Selecting a crystal from the crystals that contain oxygen by its band gap

To find a crystal among 16 crystals that contain oxygen with a band gap of 4.09 eV (within 0.20 eV), candidates were calculated one after another at the evGW0@r2SCAN level using VASP 6.6.1. Structural relaxation preceded these calculations and was done with HSE06.

Each candidate's mean atomic mass, known in advance, is listed below.

| candidate | structure | mean atomic mass (u) |
|---|---|---|
| Zr2HfTiO8 | C222 | 44.7 |
| Ca2ZrO4 | I4/mmm | 33.6 |
| NbInO4 | P2/c | 45.3 |
| BaCu2O2 | I4_1/amd | 59.3 |
| TiSiO4 | P6_3mc | 23.3 |
| ZrSiGeSnO8 | I-4m2 | 36.6 |
| HfZn2SnO6 | R3 | 52.4 |
| Ca2PbO4 | I4/mmm | 50.2 |
| SrCaSn2O6 | P4/mmm | 46.1 |
| BaCaSnO4 | Cmc2_1 | 51.4 |
| InCuSi2O6 | R3 | 33.1 |
| Zr2SiGeO8 | I-4m2 | 34.3 |
| Sr2TiPtO6 | I4/m | 51.4 |
| Ba4ZrHfTi2O12 | I4/mmm | 55.3 |
| SiO2 | P6_3/mmc | 20.0 |
| BaSbO3 | R-3 | 61.4 |

For crystals that contain oxygen, earlier results indicate that the band gap is mostly smaller where the mean atomic mass is higher. We use this to guide the choice.

The first candidate is BaCu2O2, with a calculated band gap of 2.16 eV. With the result below the target, we turned to SrCaSn2O6, whose mean atomic mass of 46.1 u is lower, and found 3.98 eV. With this result, the search has found the crystal it was looking for, after two runs.